Matching a wanted band gap within a set of crystals that contain tin

The question is which of 12 crystals that contain tin has a band gap of 2.77 eV, within 0.10 eV. We calculate the band gap one candidate at a time, with LAK in VASP. The geometry of each crystal comes from an earlier relaxation with PBE. The following table shows the mean atomic mass, which is known for every candidate.

```
candidate	structure	mean atomic mass (u)
SnPb2TeS2	I4mm	121
ZnSnO3	C2/m	46
MgSnSb2	Ima2	97
Sr2HfSnO6	C2/m	57
NiRe2Sn	Ama2	137
HfSi2SnO8	I-4m2	40
Ni3Sn4	C2/m	93
Sn3Pb4Se2S5	R3m	107
Cs2ZnSnBr6	I4/m	93
BaTiSnPbO6	Imm2	61
LiNiSn2	P-3m1	76
Sr2SnO4	I4/mmm	51
```

Earlier results for crystals that contain tin show that those with a higher mean atomic mass mostly have a smaller band gap, and this guides the choice.

First we calculate Sr2HfSnO6 and obtain 4.90 eV. Since the value is too high, we pick a candidate with a higher mean atomic mass. That is MgSnSb2, at 97 u, which yields 0.00 eV. A straight line through the last two results puts the target at a mean atomic mass of about 74 u. Of the remaining candidates, LiNiSn2 comes nearest (76 u), and it gives 0.00 eV. The result falls short of the target. Next comes BaTiSnPbO6, with a lower mean atomic mass of 61 u, and it gives 3.09 eV. After four runs, the search ends without a match. Going by the results so far and the rule we used to guide the search, the crystal we want should have a mean atomic mass between 61 u and 76 u. None of the untried candidates lies in that interval. The closest result was that of BaTiSnPbO6, at 3.09 eV.